At which biaxial strain in the (0001) plane does the in-plane stress of MgCo6Si4Ge2 (P3m1) come to -4.0 GPa, within 0.8 GPa? r2SCAN calculations in the unnamed code were used to find out. The available runs covered -2, -1, +1 and +2 %, and nothing in between or beyond.

The first run, at +2 %, gave 7.6 GPa.

It was known that more stretching needs more tensile stress. As the current value was too high, the search moved to -1 %, which gave -4.2 GPa.

The tolerance was met, and the search ended here.

Interpolation between the runs placed the exact value of -4.0 GPa at about -0.95 %.